Calculations with PET-OMat-S in UPET 0.3.1 are used to identify which of 9 crystals that contain zirconium reaches an elastic constant C44 of 66.90 GPa, within 6.00 GPa. The candidates are treated one at a time.

The table below lists the candidates together with their formation energy, as obtained in earlier calculations.

```json
[
  {"candidate": "ScZr2Al", "structure": "Heusler", "formation energy (eV/atom)": -0.12},
  {"candidate": "Zr2TaNbN4", "structure": "P-6m2", "formation energy (eV/atom)": -1.43},
  {"candidate": "Zr2HfIn", "structure": "Heusler", "formation energy (eV/atom)": -0.05},
  {"candidate": "ZrZnCu2S4", "structure": "I-4", "formation energy (eV/atom)": -0.80},
  {"candidate": "ZrCo6NiGe5", "structure": "P-6m2", "formation energy (eV/atom)": -0.24},
  {"candidate": "ZrNbC2", "structure": "P-3m1", "formation energy (eV/atom)": -0.73},
  {"candidate": "Zr2Ta3", "structure": "R-3m", "formation energy (eV/atom)": 0.13},
  {"candidate": "Zr2Nb2CrC5", "structure": "R-3m", "formation energy (eV/atom)": -0.52},
  {"candidate": "Zr3Hf2Ga", "structure": "P-6m2", "formation energy (eV/atom)": -0.11}
]
```

In crystals that contain zirconium, as earlier calculations show, a higher formation energy mostly coincides with a lower elastic constant C44. The search takes this tendency as its guide.

Beginning with ZrNbC2, the elastic constant C44 is found to be 182.45 GPa.

Too high, then. Moving to a higher formation energy leads to Zr2Ta3 (0.13 eV/atom), for which the calculation returns 13.05 GPa.

Linear estimation gives a formation energy of about -0.14 eV/atom for the target. Among the candidates left, ScZr2Al lies nearest at -0.12 eV/atom, and its result is 59.87 GPa.

The result falls short of the target, and the search turns to a lower formation energy. The choice is ZrCo6NiGe5, at -0.24 eV/atom, which yields 66.23 GPa.

This crystal is therefore the one sought, and the search ends here.